## Matching a required minimum direct gap among crystals that contain caesium

Which of 8 crystals that contain caesium has a minimum direct gap of 3.486 eV, within 0.080 eV? The minimum direct gap is calculated with r2SCAN+rVV10 in VASP 6.6.1 for one candidate at a time. All structures used here had first been relaxed with r2SCAN.

The search can draw on the mean atomic mass of each candidate, already known and given in the table below.

| candidate | structure | mean atomic mass (u) |
|---|---|---|
| CsTaS3 | P6_3mc | 82.01 |
| CsLaNb2O7 | P4/mmm | 51.78 |
| CsLiSn4Cl10 | I422 | 60.57 |
| Cs2AgBiCl6 | Fm-3m | 79.54 |
| CsRbSr2Cl6 | Amm2 | 60.63 |
| Cs2O | Pnma | 93.94 |
| Cs3RbLi2In2I12 | R3m | 112.53 |
| Cs4ZnHgCl8 | Pm | 77.23 |

For crystals that contain caesium, previous results indicate that the minimum direct gap is mostly smaller where the mean atomic mass is higher. The search uses this to select candidates.

First, Cs2O is calculated. Its minimum direct gap comes out as 2.074 eV. This is too low, so a crystal with a lower mean atomic mass comes next: Cs4ZnHgCl8, with a mean atomic mass of 77.23 u. It gives 3.502 eV. The value matches 3.486 eV within the tolerance, so this is the crystal sought.